## Density of Sc5Al2P7 (C2/m) as a function of biaxial strain in the (010) plane

We want the biaxial strain in the (010) plane at which Sc5Al2P7 (C2/m) has a density of 3.181 g/cm³, give or take 0.010 g/cm³. I used r2SCAN in VASP to find it. I can only run it at -2, -1, 0, +1 and +2 %.

Starting at −2 %, I got 3.336 g/cm³.

Right now the value is too high. Since stretching a crystal usually lowers its density, I moved to 0 %. The value there is 3.232 g/cm³.

From the last two runs, a linear estimate gives about +1.0 %. The closest available choice is +1 %. The result there is 3.182 g/cm³.

That result meets the target within the tolerance. No further runs are needed.